The strain along [010] under uniaxial stress is sought at which Ga2O3 (C2/m) has a band gap of 2.045 eV, within 0.007 eV, using calculations with LDA in GPAW. Structural relaxation had been carried out separately, with r2SCAN. Calculations are available only at 0, +1.2, +2.4 and +3.6 %.

At 0 %, the first run yields 2.178 eV. The value from the first run, made at an extreme setting, exceeds the target. With the search thus confined to one side, +1.2 % follows and gives 2.144 eV. The target lies further on, and the run at +2.4 % yields 2.106 eV. Drawn through the last two runs, a straight line meets the target at about +4.3 %. The next run is at +3.6 %, the nearest setting, and gives 2.044 eV. This lies within the tolerance, and the search ends after four runs.